Target for this series: a lattice parameter c of 5.76 Å for NbRu3O8 (Cmmm), within 0.01 Å, by adjusting the pressure. Calculations are done with PBE in VASP. It should be recorded that runs were possible at 0, 2, 4 and 6 GPa and at no other settings.

A first calculation was made at 0 GPa. It gave 5.82 Å. It is known that pressure usually shortens the lattice parameters. As the present value is too high, the search moved to 4 GPa, which gave 5.78 Å. According to a linear estimate based on the last two runs, the target lies at about 6.0 GPa. The nearest possible setting is 6 GPa, and it gave 5.76 Å. This result falls within the accepted tolerance around the target of 5.76 Å. No further setting was tested.